For HfSiC2 (P6_3mc), the minimum direct gap is to be brought to 1.189 eV, within 0.030 eV, by choice of biaxial strain in the (0001) plane. Each run is a calculation with PBEsol in Quantum ESPRESSO 7.5. The set of settings for which results can be obtained is limited to -1.6, -0.8, 0, +0.8 and +1.6 %.

At 0 %, the first run yields 1.035 eV. The value is too low, and the direction is not yet known. A second run at +1.6 % gives 1.323 eV. From the last two runs, a straight line puts the target near +0.86 %. Taking the closest setting, +0.8 %, gives 1.181 eV. The result lies within the tolerance, and the search stops here, after three runs.